**Screening point defects in crystals that contain thallium for a chosen substitution energy**

I go through 9 point defects in crystals that contain thallium one by one, calculating the substitution energy with PET-OMAD-S in UPET, until one is within 0.050 eV of 0.316 eV. Table of change in volume per atom for the candidates, taken from earlier calculations:

```
candidate   crystal structure                                                               defect  change in volume (%)
Tl2BiSbTe4                P-1                                           Zn-doped, cell of 32 atoms                  −0.1
TlMo6Se8                  R-3                                            S-doped, cell of 30 atoms                  −0.6
InTlP2                     Cm  Si-doped, −2% biaxial strain in the (11-20) plane, cell of 36 atoms                  −0.9
Zr3Tl                   Pm-3n                                           Au-doped, cell of 32 atoms                  −0.9
Li6Tl5Cd                 P3m1                                           Sn-doped, cell of 36 atoms                   0.0
ScTlS2               P6_3/mmc                                           Hg-doped, cell of 32 atoms                   0.1
LiTlNi2              P6_3/mmc                                           Cd-doped, cell of 24 atoms                   2.5
TlBiSeS                   R3m                                           Pb-doped, cell of 28 atoms                  −0.4
TlMo3Se3               P6_3/m                                           In-doped, cell of 28 atoms                  −0.6
```

I go by a trend from earlier results for point defects in crystals that contain thallium: the ones with a larger change in volume per atom mostly also have a higher substitution energy.

First candidate: Hg-doped ScTlS2. Its substitution energy comes out as 1.000 eV. Too high, so next a crystal with a smaller change in volume per atom: Si-doped InTlP2, at −0.9 %. It gives 0.126 eV. Too low. I switch to a larger change in volume per atom, choosing In-doped TlMo3Se3 at −0.6 %: 0.328 eV. This is the crystal sought. Search finished after three runs.